Using HSE06@PBE in GPAW, the minimum direct gap was calculated for one candidate at a time, to find which of 12 crystals that contain oxygen reaches 6.047 eV, within 0.090 eV. The crystal structures were relaxed beforehand with PBEsol, a different method from the one used for the values here.

The mean atomic mass of every candidate is already known and is listed below.

```
candidate,structure,mean atomic mass (u)
CdPbS2O6,Pm,47.97
CaO,rock salt,28.04
SiO2,Cmce,20.03
AuW2SbO8,P2,67.87
Y2GaInO6,P-6m2,45.83
HfAl2PbO6,I-42m,53.56
WPb2O5,C2/m,84.78
KBaZrNbO6,F-43m,45.66
BaZrCl2O2,P4mm,55.24
Zr3HfO8,Cmmm,48.35
Ba2H3NO6,P-62m,32.31
Zr2GeSnO8,Cmm2,41.81
```

For crystals that contain oxygen, previous calculations suggest a simple rule: where the mean atomic mass is higher, the minimum direct gap is mostly smaller. The next candidate is picked accordingly.

First in line is AuW2SbO8. Its minimum direct gap is 2.620 eV. Too low, so we looked for a lower mean atomic mass. The choice is SiO2, whose mean atomic mass is 20.03 u, and the result is 7.198 eV. Drawing a straight line through the two most recent results gives a mean atomic mass of roughly 32.06 u. Among those left, Ba2H3NO6 (32.31 u) is nearest, and its result is 4.488 eV. The last two results, joined by a straight line, suggest a mean atomic mass of about 25.25 u. The nearest candidate still available is CaO at 28.04 u. It gives 6.020 eV. That settles it. This crystal is the one looked for, after four runs in total.